**A search among crystals of space group Cm for a crystal with a given band gap**

The question is which of 13 crystals of space group Cm has a band gap of 0.30 eV, within 0.05 eV. We calculate the band gap for one candidate at a time, with PBEsol in GPAW 26.7.0. We begin from values obtained in earlier calculations. The formation energy of each candidate is shown below.

```
candidate   formation energy (eV/atom)
Ge4SnC                            0.44
Si3GeSn                           0.08
MgCd2HgSe4                       −0.64
Si4Ge7Pb3                         0.18
Cd7HgSe8                         −0.52
Ge3Sn                             0.04
Na3AgH4O4                        −1.11
In8SeS7                          −0.54
ZrSi5SnC5                         0.11
Al3InAs4                         −0.37
Ta3NbO10                         −2.81
TiVSiGe                          −0.42
In5Sb2P3                         −0.14
```

The choice is guided by earlier results for crystals of space group Cm. In those, crystals with a higher formation energy mostly show a smaller band gap.

For In8SeS7, the first candidate, the band gap is 0.74 eV. The result is above the target. We therefore choose a candidate with a higher formation energy, namely Si3GeSn (0.08 eV/atom), and obtain 0.26 eV. This is within tolerance: Si3GeSn, with 0.26 eV (target 0.30 eV, two runs in total).